# Target volume per atom for SrTi2PbO6 (P4/mmm): search over biaxial strain in the (001) plane

This search targets a volume per atom of 12.446 Å³, within 0.020 Å³, for SrTi2PbO6 (P4/mmm), varying the biaxial strain in the (001) plane. All runs use PBE in Quantum ESPRESSO 7.5. Calculations are available only at the following settings: -0.75, 0, +0.75 and +1.5 %.

Run 1 is made at 0 % and gives 12.314 Å³. It is known that stretching a crystal usually gives it more volume. As the value was too low, the search moved to +1.5 %, and the result was 12.556 Å³. Linear estimation from the last two runs places the target near +0.82 %. The closest available setting, +0.75 %, gives 12.433 Å³. The deviation from the target is within the tolerance. The search therefore ends.